Using MACE-MPA-0 in MACE 0.3.16, we look for the strain along [001] under uniaxial stress that brings the volume per atom of AlWMo2 (Ama2) to 15.30 Å³, with a tolerance of 0.01 Å³. The available settings are limited to -2.4, -1.2, 0, +1.2 and +2.4 %.

Starting at +2.4 %, the result is 15.50 Å³. Our current value is too high, and stretching a crystal usually gives it more volume. The search therefore moves to +1.2 %, which gives 15.43 Å³.

The last two runs, joined by a straight line, put the target at roughly −1.0 %. At −1.2 %, the closest setting to that, the result is 15.30 Å³. This lies within the tolerance around the target of 15.30 Å³, and the search stops after three runs.

For reference, here are all of these runs again, in the order they were carried out.

| strain (%) | volume per atom (Å³) |
|---|---|
| 2.4 | 15.50 |
| 1.2 | 15.43 |
| −1.2 | 15.30 |